To find the strain along [100] under uniaxial stress giving Si2GeSnO8 (C2) a volume per atom of 15.182 Å³ (tolerance 0.020 Å³), a series of PBEsol calculations was carried out in VASP 6.6.1. Runs can be carried out at -1.6, -0.8, 0, +0.8 and +1.6 %, and nowhere in between.

A first run at 0 % yields 15.351 Å³. At this stage the result is too high. It is known that stretching a crystal usually gives it more volume, so the search moved to −0.8 %, which gave 15.265 Å³.

A straight line through the last two runs reaches the target at about −1.57 %. The nearest available setting is −1.6 %, which gives 15.173 Å³. With 15.173 Å³ at −1.6 %, the target of 15.182 Å³ is reached. In total, three runs were made.